Finding the strain along [010] under uniaxial stress at which Mo4Se5S3 (Cm) reaches a target transverse strain

We search for the strain along [010] under uniaxial stress at which the transverse strain of Mo4Se5S3 (Cm) equals -0.13 % within 0.02 %, using PET-MAD-S 1.6+D3(BJ) in UPET. Runs can only be done at -1, -0.5, +0.5 and +1 %. Nothing in between is available.

Starting at -1 %, the calculation returns 0.15 %. The value so far is too high. Since a crystal that is stretched in one direction usually shrinks across it, the next run moves to -0.5 %, which gives 0.07 %. Not far enough yet, so the search moves on to +0.5 %, which gives -0.08 %. A straight line through the last two runs reaches the target at about +0.83 %. The nearest available setting is +1 %, which gives -0.16 %. Neither +0.5 % nor +1 %, adjacent among the available settings, gives a result within the tolerance, although their results enclose -0.13 %. The closer of the two is +1 % with -0.16 %. A linear estimate places the crossing at about +0.81 %.